At which pressure does the minimum direct gap of Li2Se (antifluorite) reach 3.387 eV, within 0.030 eV? We answer this with PBEsol calculations in VASP. The accessible settings are restricted to 0, 1.5, 3 and 6 GPa.

The run at 6 GPa returns 3.963 eV. The first run, at an extreme setting, gave a value too high, so only settings on one side remain. 3 GPa is next and gives 3.691 eV. A linear estimate from the last two runs points to about -0.4 GPa. We run the nearest setting, 0 GPa, and obtain 3.367 eV. This meets the target of 3.387 eV within tolerance, ending the search after three runs.

Runs are summarized below in the sequence in which they were carried out.

\begin{tabular}{lr}
\hline
pressure (GPa) & minimum direct gap (eV) \\
\hline
6 & 3.963 \\
3 & 3.691 \\
0 & 3.367 \\
\hline
\end{tabular}